Tuning the mean nearest-neighbour distance of Al5Ir (R-3c) through the biaxial strain in the (0001) plane

At what biaxial strain in the (0001) plane does the mean nearest-neighbour distance of Al5Ir (R-3c) reach 2.6606 Å, within 0.0040 Å? Calculations with PBEsol in VASP 6.6.1 answer the question. The calculations could be run only at -1.6, -0.8, 0, +0.8 and +1.6 %.

We start at 0 %. The result is 2.6823 Å. So far the value is too high. Physics tells us that stretching a crystal usually moves its atoms apart. That points the search toward −0.8 %. The run there gives 2.6626 Å. That counts as a match for 2.6606 Å. The search stops after two runs.